Hf2Ge (I4/mcm): finding the biaxial strain in the (001) plane for a given density

Problem: at which biaxial strain in the (001) plane does the density of Hf2Ge (I4/mcm) reach 12.64 g/cm³, to within 0.04 g/cm³? This is answered by calculations with r2SCAN in the unnamed code. We may carry out runs at -2.4, -1.2, 0, +1.2 and +2.4 % and at no intermediate or additional settings.

Run 1 at 0 %: 12.39 g/cm³. At present the value is too low. It is known that stretching a crystal usually lowers its density, so the search moves to -1.2 %. This gives 12.61 g/cm³. The result agrees with the target of 12.64 g/cm³ within the tolerance, so no further runs are needed.